To find the biaxial strain in the (001) plane that brings the maximum atomic spin moment of La2Mn3Ir3Ge4 (P2/m) to 2.40 μB (tolerance 0.01 μB), we ran a series of PBEsol calculations in the unnamed code. Within this study, runs can be made at -1.5, -0.75, 0, +0.75 and +1.5 % and at no other setting.

A first calculation at -0.75 % results in 2.44 μB. Being too high, the result alone does not indicate the way to go, so we tried +0.75 % next and obtained 2.54 μB. Linear estimation from the last two results places the target near -1.35 %, so we ran -1.5 %, which yields 2.40 μB. Since this result is within the tolerance, no further runs were needed. In total, the search took three runs.